Question: which of 8 crystals of the NiAs type reaches a basal-plane Drude plasma energy of 5.600 eV, within 0.200 eV? I compute candidates one by one using PBE in VASP.

Earlier calculations supply the following Fermi velocities for the candidates.

```
candidate  mean Fermi velocity (×10⁵ m/s)
CuRh                                2.832
CoIr                                3.132
AuSn                               11.309
VAs                                 2.064
PtPb                                7.503
AlCo                                3.473
NbCu                                2.631
PtSb                                7.472
```

For crystals of the NiAs type, earlier results show Fermi velocity and basal-plane Drude plasma energy mostly rising together: a higher Fermi velocity usually means a higher basal-plane Drude plasma energy. I pick candidates accordingly.

1. First, PtPb: 6.904 eV.
2. Above the target, so the next candidate should have a lower Fermi velocity. AlCo, at 3.473 ×10⁵ m/s, gives 4.275 eV.
3. Since the value falls short, I move to a higher Fermi velocity and choose PtSb (7.472 ×10⁵ m/s). The result is 6.521 eV.

Search ended without a match. The results and the guiding rule point to a Fermi velocity between 3.473 ×10⁵ m/s and 7.472 ×10⁵ m/s, but none of the remaining candidates falls in that interval. Closest result: PtSb, with 6.521 eV.